This entry records a search among 15 crystals that contain lead for one with a maximum zone-centre phonon frequency without LO shift of 470.15 cm⁻¹, within 20.00 cm⁻¹. Candidates are calculated one after another with SevenNet-0, using SevenNet 0.13.0.

The mean atomic mass of each candidate is already known and is listed below.

<table>
<tr><th>candidate</th><th>mean atomic mass (u)</th></tr>
<tr><td>Fe3Co3Pb2C2 (Pmmm)</td><td>78.3</td></tr>
<tr><td>SrNb2PbO6 (P4/mmm)</td><td>57.7</td></tr>
<tr><td>CaTi2PbO6 (I-42m)</td><td>43.9</td></tr>
<tr><td>BaPbO3 (cubic perovskite)</td><td>78.5</td></tr>
<tr><td>Pb2SeS (P-4m2)</td><td>131.4</td></tr>
<tr><td>Ba2CaPb3O9 (P-3m1)</td><td>72.0</td></tr>
<tr><td>ScPb2SbO6 (Fm-3m)</td><td>67.7</td></tr>
<tr><td>Sr2HfPbO6 (Amm2)</td><td>65.7</td></tr>
<tr><td>ZrTaPb2O6 (P4/mmm)</td><td>78.3</td></tr>
<tr><td>CeSc2PbO6 (R32)</td><td>53.3</td></tr>
<tr><td>MoSnPbO6 (P312)</td><td>57.5</td></tr>
<tr><td>ScTaPb2O6 (P4/mmm)</td><td>73.6</td></tr>
<tr><td>CaNi4Si2Pb (P-6m2)</td><td>67.3</td></tr>
<tr><td>Zr4AlPb (P-6m2)</td><td>99.8</td></tr>
<tr><td>AuSi2Pb2 (Aea2)</td><td>133.5</td></tr>
</table>

For crystals that contain lead, previous results suggest that the maximum zone-centre phonon frequency without LO shift is mostly lower when the mean atomic mass is higher, and the candidates are chosen with this in mind.

The first calculation, for ZrTaPb2O6, gives a maximum zone-centre phonon frequency without LO shift of 603.06 cm⁻¹. This is too high, so a crystal with a higher mean atomic mass is tried next: Zr4AlPb, whose mean atomic mass is 99.8 u. It gives 219.83 cm⁻¹. Drawing a straight line through the two latest results gives a mean atomic mass of about 85.8 u. BaPbO3, with 78.5 u, is the nearest of those remaining and gives 488.06 cm⁻¹. The search is complete after three runs, as this is the crystal sought.